The aim is to find, among 13 crystals that contain oxygen, a crystal whose band gap is 2.2 eV within 0.2 eV. We calculate one candidate after another, using r2SCAN+D3(BJ) in GPAW. The geometries were not relaxed in this step, but earlier with r2SCAN. Each candidate comes with a known mean atomic mass, as listed below.

| candidate | structure | mean atomic mass (u) |
|---|---|---|
| Cu2O | Pn-3m | 47.70 |
| SiO2 | I-42d | 20.03 |
| GeO2 | rutile | 34.88 |
| Mg3ZnO4 | P-43m | 25.29 |
| GeO2 | I-42d | 34.88 |
| SiO2 | P6_222 | 20.03 |
| RbCdHCO3 | P-6m2 | 36.98 |
| Zn2Al3InO8 | R-3m | 32.47 |
| RbAgO | I4/mmm | 69.78 |
| Al2CO | P-4m2 | 20.49 |
| RbClO3 | R3m | 33.78 |
| GeO2 | fluorite | 34.88 |
| Al2O3 | R-3c | 20.39 |

For crystals that contain oxygen, earlier results suggest that the band gap is mostly smaller where the mean atomic mass is higher. We let this guide the search. For the first candidate, Mg3ZnO4, the calculation gives 3.4 eV. That is too high, so next comes a crystal with a higher mean atomic mass: Zn2Al3InO8, whose mean atomic mass is 32.47 u. It gives 3.5 eV. For Zn2Al3InO8 the result moved the wrong way, against the rule of thumb, which shows that the mean atomic mass does not settle everything. The search continues. To bring the result down, we choose RbCdHCO3, whose mean atomic mass is higher at 36.98 u. The calculation gives 1.6 eV. The result is below the target, so we pick a crystal with a lower mean atomic mass. RbClO3, at 33.78 u, gives 5.7 eV. To bring the result down, we choose GeO2 (rutile), whose mean atomic mass is higher at 34.88 u. The calculation gives 2.3 eV. Its value matches the target of 2.2 eV within the tolerance, so this is the crystal the search was meant to find.